### Search among crystals of two elements for a chosen elastic constant C12

This entry searches 10 crystals of two elements for an elastic constant C12 of 154.45 GPa, within 6.00 GPa. Each candidate is calculated in turn with optB86b-vdW in VASP. Earlier calculations give the volume per atom of each candidate. They are listed below.

| candidate | structure | volume per atom (Å³) |
|---|---|---|
| ScAl3 | Cu3Au type | 17.1 |
| AlCo | CsCl type | 11.4 |
| AlIr7 | Fm-3m | 14.3 |
| CuPd | CsCl type | 13.3 |
| SnSb | rock salt | 29.1 |
| CdTe | zinc blende | 35.2 |
| AlRh7 | Fm-3m | 13.7 |
| MnCo | CsCl type | 11.3 |
| Ga2Pt | antifluorite | 17.7 |
| ScGa3 | Cu3Au type | 17.0 |

Earlier results for crystals of two elements show that a larger volume per atom mostly goes with a lower elastic constant C12. This guides the choice of candidates.

First candidate: ScAl3, with an elastic constant C12 of 42.60 GPa. Below the target. The search turns to MnCo, whose volume per atom is 11.3 Å³, a smaller value. Its result is 158.64 GPa. This crystal is the match. The search took two runs.